Among 10 crystals that contain arsenic, one with a volume per atom of 21.8 Å³ ± 0.9 Å³ is sought. Each candidate is calculated in turn, using r2SCAN in VASP 6.6.1.

Candidates and their known mean atomic mass:

\begin{tabular}{lrr}
\hline
candidate & structure & mean atomic mass (u) \\
\hline
InAs & CsCl type & 94.87 \\
AsH & rock salt & 37.96 \\
CsAs & CsCl type & 103.92 \\
B2BiAs & R3m & 76.38 \\
Ga3BAs4 & Pmm2 & 64.96 \\
As2O3 & Fd-3m & 39.57 \\
In3Sb2As & P3m1 & 110.48 \\
InB3As4 & Pmm2 & 55.87 \\
Ga4AsN3 & Amm2 & 49.48 \\
Fe3As & Fm-3m & 60.61 \\
\hline
\end{tabular}

For crystals that contain arsenic, earlier results indicate that mean atomic masses and volumes per atom mostly rise together. Candidates are chosen accordingly.

1. Starting with Ga3BAs4, the calculation gives 20.2 Å³.
2. Below target. B2BiAs, whose mean atomic mass is higher at 76.38 u, gives 17.1 Å³.
3. The value for B2BiAs departs from the target, against expectation from mean atomic mass. Other factors matter. The search continues. Because the result was too low, the search turned to a higher mean atomic mass. InAs, with a mean atomic mass of 94.87 u, gave 22.2 Å³.

This crystal matches the target of 21.8 Å³. The search ends after three runs.